Among 8 crystals that contain hydrogen, we look for a density of 2.6 g/cm³ within 0.1 g/cm³, computing each candidate with HSE06 in VASP. Each candidate comes with a known mean atomic mass, as listed here:

```
candidate	structure	mean atomic mass (u)
NaH	CsCl type	12.0
NaH	P6_3/mmc	12.0
NaH	rock salt	12.0
LiH	P6_3/mmc	4.0
CsH	zinc blende	67.0
CsH	rock salt	67.0
H4CN2O	P-42_1m	7.5
LiH	zinc blende	4.0
```

For crystals that contain hydrogen, earlier results link a higher mean atomic mass with a higher density in most cases. The next choice relies on this. The first candidate is LiH (zinc blende), and its density comes out as 0.7 g/cm³. Since the result is too low, we go to a higher mean atomic mass: CsH (zinc blende), at 67.0 u, gives 2.6 g/cm³. This crystal is the one the search looks for, and the search ends after two runs.